Which of 9 crystals of space group P3m1 has a band gap of 4.48 eV, within 0.10 eV? The band gap is calculated with HSE06+D3(BJ) in the unnamed code, one candidate at a time. All structures were first relaxed with PBEsol. Only then were the listed properties calculated, with a different method. The mean atomic mass of each candidate is already known and is listed in the table below.

```
candidate	mean atomic mass (u)
YAlN2	36
GaAlN2	31
B3Sb2P	51
GaIn2As3	87
InAlN2	42
ScInN2	47
ScAlN2	25
MgZnO2	30
ZnCdO2	52
```

To choose among the candidates, we use what earlier results for crystals of space group P3m1 show: a higher mean atomic mass mostly comes with a smaller band gap.

The first candidate is GaIn2As3, with a band gap of 0.41 eV.

The value is too low. A lower mean atomic mass should help, so MgZnO2 (30 u) is next. Its result is 3.53 eV.

Since the result lies below the target, we turn to a crystal with a lower mean atomic mass. This is ScAlN2, at 25 u, and it gives 4.42 eV.

With this result the search is complete, and this is the crystal that was looked for.